We search 10 crystals that contain tungsten for an effective electron mass of 0.867 mₑ, with a tolerance of 0.020 mₑ, calculating one candidate at a time with r2SCAN+rVV10 in VASP. Each crystal structure was first relaxed with PBE+D3(BJ), and the calculations were then performed on the relaxed structures. Earlier calculations have already provided the band gap for all the candidates, which are listed here.

```json
[
  {"candidate": "W3MoTe2Se4S2", "structure": "Pm", "band gap (eV)": 0.726},
  {"candidate": "WSeS", "structure": "P6_3mc", "band gap (eV)": 0.902},
  {"candidate": "TaVW2O11", "structure": "R3m", "band gap (eV)": 1.556},
  {"candidate": "WS2", "structure": "R3m", "band gap (eV)": 0.997},
  {"candidate": "W2MoSe2S4", "structure": "Cm", "band gap (eV)": 0.894},
  {"candidate": "W2Se3S", "structure": "P3m1", "band gap (eV)": 0.903},
  {"candidate": "WMoS4", "structure": "R3m", "band gap (eV)": 0.908},
  {"candidate": "TaVWMoO11", "structure": "R3m", "band gap (eV)": 1.549},
  {"candidate": "WMo3S8", "structure": "P-6m2", "band gap (eV)": 0.862},
  {"candidate": "WMoTe2Se2", "structure": "P3m1", "band gap (eV)": 0.701}
]
```

For crystals that contain tungsten, previous calculations suggest that the band gap and the effective electron mass tend to rise together. We choose the next candidate on that basis. Our first candidate, WS2, gives 0.522 mₑ. Too low. A larger band gap should help, so TaVW2O11 is next, with a band gap of 1.556 eV. It gives 0.889 mₑ. From a straight line through the two most recent results, we need a band gap of about 1.522 eV. TaVWMoO11, with 1.549 eV, is the closest of the remaining candidates and gives 0.871 mₑ. That matches the target of 0.867 mₑ within the tolerance, and the search is complete after three runs.